We look for the biaxial strain in the (010) plane that brings the density of Al3Ni2Cu3 (C2/m) to 6.709 g/cm³, with a tolerance of 0.020 g/cm³. Each run uses r2SCAN in GPAW 26.7.0. Only the settings -1.5, 0, +1.5 and +3 % are available for runs.

At 0 %, the first calculation yields 6.574 g/cm³.
So far the result is too low. We know that stretching a crystal usually lowers its density. This tells us which side to search, and the next run uses -1.5 %, which gives 6.700 g/cm³.
The value is within the tolerance, and the search ends after two runs.